The maximum zone-centre phonon frequency without LO shift of SiGeSn2 (P3m1) is to be brought to 348.6 cm⁻¹, within 1.0 cm⁻¹, by adjusting the pressure. Each run is an RPBE calculation in VASP. Only the settings 0, 1.5, 3 and 4.5 GPa may be used for the runs.

Starting at 0 GPa, one obtains 319.5 cm⁻¹. The search began at the end of the range. That first value was too low. So the remaining settings all lie on one side. Next comes 3 GPa, which gives 339.8 cm⁻¹. The straight line through the two most recent results meets the target at about 4.3 GPa. The nearest possible setting is 4.5 GPa, and it gives 348.5 cm⁻¹. That result lies within the tolerance, and the search is complete.